The aim was to find the biaxial strain in the (100) plane at which the volume per atom of TiNbAl6 (C2/m) reached 15.3 Å³, within 0.1 Å³. This was done with PBEsol calculations in GPAW. The calculations were restricted to the settings -3.6, -2.4, -1.2 and 0 %, and no other values were accessible.

The search began at 0 %, which gave 15.7 Å³. The result up to this point had been too high. As stretching a crystal usually gives it more volume, -2.4 % lay on the side that should correct this, and it gave 15.0 Å³. A straight line through the last two runs reached the target at about -1.4 %. The nearest available setting was -1.2 %, which gave 15.3 Å³. The result lay within the tolerance of the target, so the search for 15.3 Å³ was complete after three runs.